**Finding a crystal with the wanted density among crystals of the Cu3Au type**

Goal: find which of 14 crystals of the Cu3Au type comes to a density of 20.1 g/cm³, within 0.5 g/cm³. I ran r2SCAN in the unnamed plane-wave code, one candidate after another.

This table gives the mean atomic mass of each candidate, known before the search.

```
candidate  mean atomic mass (u)
BiSe3                     111.5
La3Sb                     134.6
Ti3In                      64.6
Pd3Os                     127.4
AlCo3                      50.9
Cd3C                       87.3
Rb3Ag                      91.1
CuAu3                     163.6
Zr3O                       72.4
Al3Ir                      68.3
Tl3O                      157.3
In3Sb                     116.6
TiPt3                     158.3
PtW3                      186.7
```

The choice follows a trend seen earlier among crystals of the Cu3Au type, where a higher mean atomic mass mostly goes with a higher density.

The first candidate is La3Sb, and its density comes out as 7.1 g/cm³. Too low. I moved to CuAu3, whose mean atomic mass is higher at 163.6 u, and got 16.9 g/cm³. Linear estimate: mean atomic mass of about 173.1 u. Nearest candidate left: PtW3 (186.7 u), result 19.9 g/cm³. That is close enough to 20.1 g/cm³, so the search ends with this crystal.